We sought, among 11 crystals that contain germanium, a crystal with an elastic constant C11 of 111 GPa to within 10 GPa. Candidates were calculated one after another with PBEsol using VASP. Values of the mean nearest-neighbour distance from earlier calculations are collected for all candidates in the following table.

| candidate | structure | mean nearest-neighbour distance (Å) |
|---|---|---|
| SrGe4 | I4/mmm | 2.7774 |
| Co3NiSi3Ge | R3 | 2.3163 |
| TiPtGe | half-Heusler | 2.5627 |
| RbGeI3 | cubic perovskite | 3.1442 |
| Ge3N4 | I-43d | 1.8476 |
| CdGeAs2 | I-42d | 2.4945 |
| Ca2Ge | antifluorite | 3.0820 |
| Co4Si3Ge | R3 | 2.3133 |
| SiGe5 | I-4m2 | 2.4294 |
| GeSnO4 | P-42_1m | 1.9271 |
| ZrGe | rock salt | 2.7071 |

Earlier results for crystals that contain germanium show that those with a larger mean nearest-neighbour distance mostly have a lower elastic constant C11. This trend was used to guide the choice among the candidates.

For Co4Si3Ge, the first candidate, the calculation yields 382 GPa. To lower the result, we selected a crystal with a larger mean nearest-neighbour distance: RbGeI3, at 3.1442 Å. Its calculation yields 50 GPa. Linear estimation from the two most recent results points to a mean nearest-neighbour distance of about 2.9915 Å. Among the remaining crystals, Ca2Ge, with 3.0820 Å, is closest and gave 83 GPa. To raise the result, we selected a crystal with a smaller mean nearest-neighbour distance: SrGe4, at 2.7774 Å. Its calculation yields 116 GPa. The result lies within the tolerance, and this crystal is therefore the one sought.